### A screen of crystals of space group R3m by elastic constant C12

Here the question is which of 9 crystals of space group R3m gives an elastic constant C12 of 127.23 GPa. A deviation of 4.00 GPa is allowed. The elastic constant C12 is calculated candidate by candidate, using PBEsol in CP2K 2026.2. The table below shows the mean nearest-neighbour distance for each candidate. These values come from earlier calculations.

| candidate | mean nearest-neighbour distance (Å) |
|---|---|
| Al2CS | 2.037 |
| Si11Ge3 | 2.374 |
| Al2BiP | 2.486 |
| ScGaAsP | 2.447 |
| MgAlInO4 | 1.956 |
| GeSe | 2.694 |
| AlPN2 | 1.833 |
| KNbO3 | 2.078 |
| SnPbPCl | 2.922 |

Earlier results cover crystals of space group R3m. In them, the elastic constant C12 is mostly lower where the mean nearest-neighbour distance is larger. This helps decide which candidate to try.

The search begins with KNbO3. The elastic constant C12 is 94.56 GPa. The result is below the target. A crystal with a smaller mean nearest-neighbour distance is needed. AlPN2 has a mean nearest-neighbour distance of 1.833 Å, and it gives 247.51 GPa. A linear estimate from the last two results gives a mean nearest-neighbour distance of about 2.026 Å. Al2CS is nearest among those left. Its mean nearest-neighbour distance is 2.037 Å, and it gives 64.54 GPa. Use a straight line through the two latest results. It suggests a mean nearest-neighbour distance of about 1.967 Å. The nearest candidate left is MgAlInO4, at 1.956 Å. It gives 125.30 GPa. This crystal meets the target of 127.23 GPa. The search is complete.